Finding a target effective electron mass among crystals of space group Amm2

The goal is an effective electron mass of 0.30 mₑ, with a tolerance of 0.03 mₑ. We go through 14 crystals of space group Amm2 one at a time and calculate the effective electron mass with PBEsol in CP2K. All calculations use structures relaxed beforehand with r2SCAN.

The table below collects the band gap of the candidates from earlier calculations.

```
candidate	band gap (eV)
ZrHf3O8	4.5
ZnCdSi4O10	2.6
KScSn2O6	1.1
KYSn2O6	1.3
ZrSiSn2O6	1.9
Sc5GaN6	0.7
BaSn2PbO6	0.9
Hf4ZnCdO10	3.6
ZrHf6SnO16	4.0
Hf3SnO8	3.0
KHf2AsO6	3.2
KYHf2O6	3.9
ZrSiPb2O6	2.1
ZrSiGe2O6	2.5
```

Among crystals of space group Amm2, a larger band gap mostly goes with a larger effective electron mass, according to earlier results. The search uses this to choose among the candidates.

First, we calculate BaSn2PbO6 and obtain 0.22 mₑ.

Too low, so we turn to KYSn2O6, whose band gap of 1.3 eV is larger. It gives 0.21 mₑ.

Contrary to the rule of thumb, KYSn2O6 lands further from the target, which shows that the band gap is not the only factor. We continue. To bring the result up toward the target, we choose a larger band gap: ZrSiPb2O6 with 2.1 eV, giving 0.28 mₑ.

This meets the target of 0.30 mₑ, and the search stops after three runs.